## Tuning the density of states near the Fermi level of V (bcc) by pressure

The question here is at which pressure the density of states near the Fermi level of V (bcc) comes within 0.01 states/eV per atom of 1.68 states/eV per atom. I answered it with PBEsol calculations in Elk. Only the settings 0, 2.5, 5, 7.5 and 10 GPa are open to calculation here.

A first calculation at 7.5 GPa gives 1.64 states/eV per atom. This is below the target. To learn which way to go, I made a second run at 10 GPa and obtained 1.62 states/eV per atom. A straight line through the last two runs reaches the target at about 2.5 GPa. The nearest setting available is 2.5 GPa, which gives 1.68 states/eV per atom. With this result the search is finished, after three runs in total.